## The minimum direct gap of crystals that contain chlorine and the search for a target value

The aim is to find which of 15 crystals that contain chlorine has a minimum direct gap of 3.9 eV, within 0.2 eV. The minimum direct gap is calculated for one candidate at a time, with GLLB-SC in GPAW. The structures were not relaxed at the level used here. They were relaxed beforehand with PBE. The candidates and their known mean atomic masses are listed below.

```
candidate	mean atomic mass (u)
Tl2SnCl6 (Fm-3m)	82
Rb2SnCl6 (Fm-3m)	56
ZnCl2 (I-42d)	45
Tl3BrCl2 (P-6m2)	127
Ag5PS4Cl2 (Amm2)	64
PbClF (P4/nmm)	87
LiCl (NiAs type)	21
TlClO4 (F-43m)	51
Ca2NCl (P-3m1)	32
Sr2SCl2 (Ibam)	56
CsClO3 (R3m)	43
TlCl (rock salt)	120
CsRbPtCl6 (F-43m)	70
CsRbSnBr2Cl4 (I-4m2)	71
Cs2YAgCl6 (Fm-3m)	68
```

The choice of candidates rests on earlier results for crystals that contain chlorine. In these, the minimum direct gap is mostly smaller where the mean atomic mass is higher.

The search starts with Tl2SnCl6, which gives 4.6 eV. The result is above the target. The next candidate, PbClF, has a higher mean atomic mass of 87 u and gives 6.1 eV. Contrary to expectation, PbClF lies further from the target. This shows that the mean atomic mass alone does not decide the outcome. Since the result is too high, TlCl is chosen next for its higher mean atomic mass of 120 u. It yields 4.7 eV. Since the result lies above the target, a crystal with a higher mean atomic mass is taken next: Tl3BrCl2, at 127 u, which gives 4.1 eV. With this result, the target of 3.9 eV is met within the tolerance. The crystal sought has thus been found.